The question is this. At what biaxial strain in the (100) plane does the mean nearest-neighbour distance of Ag2S (Cmcm) reach 2.422 Å, within 0.001 Å? We answer it with PBEsol calculations in VASP. The available settings are -2.4, -1.2, 0, +1.2 and +2.4 %. No others can be run.

At +2.4 %, the starting point, the value is 2.412 Å. Starting at an extreme setting gave a value that was too low. Only one direction is now open. The next run uses 0 % and returns 2.417 Å. On a straight line through the last two results, the target lies at about -2.4 %. At -2.4 %, the nearest available setting, we get 2.427 Å. From the last two runs, a linear estimate gives roughly -1.2 %. The closest setting we can use is -1.2 %. There the value is 2.422 Å. The result falls within the tolerance. No further runs are needed.